Calculations with SevenNet-l3i5 in SevenNet are used to find the strain along [100] under uniaxial stress at which HfCo5NiGe6 (Cmm2) has a density of 9.32 g/cm³, within 0.01 g/cm³. Only the settings 0, +0.75, +1.5 and +2.25 % are available for runs.

At +2.25 %, a value of 9.22 g/cm³ is obtained in the first run.

The value obtained so far is too low. Since stretching a crystal usually lowers its density, +1.5 % was run next, and 9.25 g/cm³ was obtained.

A straight-line estimate through the last two points gives about -0.25 %. The nearest available setting is 0 %, and it yields 9.31 g/cm³.

With this, 9.32 g/cm³ is reached within the tolerance, and no further setting is tried.